Worked exercise: using optB88-vdW in SIESTA 5.4.2, determine the biaxial strain in the (010) plane for which the band gap of Ga2O3 (C2/m) equals 1.831 eV to within 0.009 eV. All geometries were taken from earlier relaxations with PBE. The settings at which a run can be made are 0, +0.5, +1 and +1.5 %, and none besides.

We begin at 0 % and obtain 1.898 eV.

The opening run, at an extreme setting, gave too high a value. That leaves settings on a single side. Next is +0.5 %, with a result of 1.837 eV. This meets the target of 1.831 eV within the tolerance, and the search ends after two runs.